Which of 9 crystals that contain arsenic has a maximum zone-centre phonon frequency without LO shift of 423.65 cm⁻¹, within 5.00 cm⁻¹? The maximum zone-centre phonon frequency without LO shift is calculated for one candidate at a time, with PBEsol+D3(BJ) in GPAW. For each candidate, earlier calculations provide the volume per atom. These values are given in the table.

```
candidate  structure  volume per atom (Å³)
Al2AsP         P-4m2                21.168
AlTlAsP          R3m                24.099
In2AsP         P-4m2                25.903
Ga2AsP         P-4m2                21.220
AlInAsP          R3m                23.383
Al3AsP2         P3m1                20.797
Al2GaAs3       I-4m2                22.372
GaAs        wurtzite                22.368
Al2AsP        Pmn2_1                21.164
```

Earlier results for crystals that contain arsenic show a trend. Those with a larger volume per atom mostly have a lower maximum zone-centre phonon frequency without LO shift. We use this to guide the choice.

1. First, Al2AsP (Pmn2_1) is calculated. The result is 440.19 cm⁻¹.
2. Too high. A crystal with a larger volume per atom is next. Ga2AsP has 21.220 Å³ and gives 365.57 cm⁻¹.
3. This is under the target. Next is Al2AsP (P-4m2), with a smaller volume per atom of 21.168 Å³. The result is 428.21 cm⁻¹.

This matches the target of 423.65 cm⁻¹. The search stops with this crystal.